**Screening of crystals that contain oxygen for a chosen band gap**

Here the question is which of 10 crystals that contain oxygen reaches a band gap of 5.5 eV within 0.1 eV, answered by calculating one candidate at a time with PBE+D3(BJ) in VASP. Prior to computing the properties, each structure was relaxed with PBE. The mean atomic mass is already known for every candidate and is listed below.

\begin{tabular}{lrr}
\hline
candidate & structure & mean atomic mass (u) \\
\hline
ZnGeO3 & R-3 & 37.20 \\
ZnCdSiGeO6 & R3 & 37.45 \\
CuO & P4\_2/mmc & 39.77 \\
SrCuO2 & Cmcm & 45.79 \\
InCu3O2 & R-3m & 56.24 \\
LaAlO3 & I4/mcm & 42.78 \\
Cu7AgO4 & C2/m & 51.39 \\
SiO2 & Cc & 20.03 \\
ZnO & rock salt & 40.69 \\
CsNa2BO3 & Pmmn & 33.96 \\
\hline
\end{tabular}

In earlier results for crystals that contain oxygen, a higher mean atomic mass usually came with a smaller band gap. Candidates were selected with this in mind. Calculation starts with SrCuO2, which gives 0.0 eV. Below target. Next is SiO2, chosen for its lower mean atomic mass (20.03 u), with the result 5.6 eV. Hence this crystal is the one being looked for, and no further candidates need to be examined.